## Tuning the mean nearest-neighbour distance of LiNbO3 (R-3c) by biaxial strain in the (0001) plane

The mean nearest-neighbour distance of LiNbO3 (R-3c) is to reach 2.03 Å, within 0.01 Å, by a suitable choice of biaxial strain in the (0001) plane. Calculations with rev-vdW-DF2 in CP2K find it. The available settings are limited to -3, -1.5, 0, +1.5 and +3 %.

Start at +1.5 %: the result is 2.01 Å.

Because stretching a crystal usually moves its atoms apart, a result that is too low calls for +3 % next. It gives 2.03 Å.

This matches 2.03 Å within the tolerance, which ends the search.